Question: at which pressure does the lattice parameter a of TiWO4 (Cmmm) reach 6.605 Å, within 0.003 Å? Calculations with PBEsol in CP2K 2026.2 are used to find out. The available settings are 0, 2.5, 5 and 7.5 GPa, and no others can be run.

First run at 5 GPa: 6.586 Å.

Pressure usually shortens the lattice parameters. With the value too low, that points to 2.5 GPa as the next setting. Result: 6.604 Å. Target reached, and the search ends after two runs.